At which biaxial strain in the (0001) plane does the elastic constant C11 of KYS2 (R-3m) reach 91.2 GPa, to within 0.6 GPa? We answer this with PBEsol calculations in Quantum ESPRESSO 7.5. We can run the calculations at -1.5, -0.75, 0, +0.75 and +1.5 %, and at no other settings.

At +0.75 %, the first result is 94.3 GPa.

The value is above the target. Since one run gives no direction, we try +1.5 % next, which gives 91.5 GPa. This meets the target of 91.2 GPa within the tolerance, so no further runs are needed. In total the search took two runs.